**Solution: the pressure needed for a given density of states near the Fermi level of Mn3Sn (P6_3/mmc)**

The task is to find the pressure at which Mn3Sn (P6_3/mmc) has a density of states near the Fermi level of 1.09 states/eV per atom, to within 0.01 states/eV per atom. The density of states near the Fermi level is calculated with PBEsol in the unnamed plane-wave code. We are restricted to runs at 0, 2, 4 and 6 GPa.

At 6 GPa, the first calculation gives 1.17 states/eV per atom. Next comes 4 GPa, which gives 1.12 states/eV per atom. It is chosen because the first run, made at the extreme setting, gave a value that was too high, so only settings on the opposite side are left to try.

The linear estimate from the last two runs is about 2.8 GPa. The closest setting we can use is 2 GPa, and there the result is 1.08 states/eV per atom. This is within the tolerance of the target, so the search ends here.